# Matching a target in-plane stress of Cd4HgTe3S2 (Cm) through adjustment of the biaxial strain in the (100) plane

The question considered here is which biaxial strain in the (100) plane brings the in-plane stress of Cd4HgTe3S2 (Cm) to 1.091 GPa, to within 0.100 GPa. It is answered by calculations in MACE 0.3.16 with MACE-MPA-0. Runs were possible at -2, -1, +1 and +2 % only, and the discussion below is confined to these settings.

Beginning at -2 %, the first run returns -1.170 GPa. At +1 %, the calculation gives 0.583 GPa. This setting was selected because the preceding value was too low and because more stretching needs more tensile stress. A linear estimate based on the last two runs places the target near +1.9 %. The closest setting that can be used is +2 %, and there the result is 1.159 GPa. This lies within the tolerance, and the search therefore ends after three runs.